Which of 11 point defects in crystals that contain calcium has a change in volume per atom of -1.26 %, within 0.20 %? The change in volume per atom is calculated with PBEsol in GPAW, one candidate at a time. The table below gives the distance to the site's neighbours of every candidate, taken from earlier calculations.

| candidate | crystal structure | defect | mean distance to neighbours (Å) |
|---|---|---|---|
| Sr3CaSe4 | Pm-3m | Ag-doped, cell of 32 atoms | 2.9364 |
| SrCaF4 | R-3m | In-doped, −1.5% biaxial strain in the (0001) plane, cell of 24 atoms | 2.4165 |
| CaPbS2 | R-3m | Sc-doped, cell of 28 atoms | 2.6144 |
| Ca3VAs2C | P-6m2 | Lu-doped, cell of 28 atoms | 2.4227 |
| BaSrCa2Sn2 | Pmn2_1 | Y-doped, cell of 24 atoms | 3.1131 |
| CaIn2Si2 | P4mm | 25% Mg | 2.9955 |
| CaSe | rock salt | Cu-doped, cell of 32 atoms | 2.8050 |
| CaCu5 | P6/mmm | Zr-doped, cell of 36 atoms | 3.0467 |
| CaSi2 | R-3m | As-doped, cell of 24 atoms | 2.5147 |
| CaTi2S4 | P2/m | 25% Pb | 2.7371 |
| CaGaGe | P6_3/mmc | Al-doped, cell of 36 atoms | 2.5106 |

For point defects in crystals that contain calcium, earlier results suggest that a larger distance to the site's neighbours usually comes with a smaller change in volume per atom, so the choice follows that trend.

First, In-doped SrCaF4 is calculated, with a change in volume per atom of 0.87 %. The value is too high. Moving to a larger distance to the site's neighbours, we calculate Sc-doped CaPbS2, whose distance to the site's neighbours is 2.6144 Å, and obtain -1.28 %. This matches the target of -1.26 % within the tolerance. The crystal sought has been found.